### Adjusting pressure to reach a target mean nearest-neighbour distance for InAgSO (P3m1)

This search looks for the pressure at which the mean nearest-neighbour distance of InAgSO (P3m1) equals 2.326 Å within 0.002 Å. Each run is a PBE calculation in Quantum ESPRESSO. Runs are possible at 0, 1, 2 and 4 GPa, and at no settings outside this list.

I start at 0 GPa, which gives 2.336 Å. So far the result has been too high. Pressure usually brings the atoms closer together, which is why I chose 1 GPa for the next run. The result was 2.327 Å. The search is complete after two runs, as the result falls within the tolerance.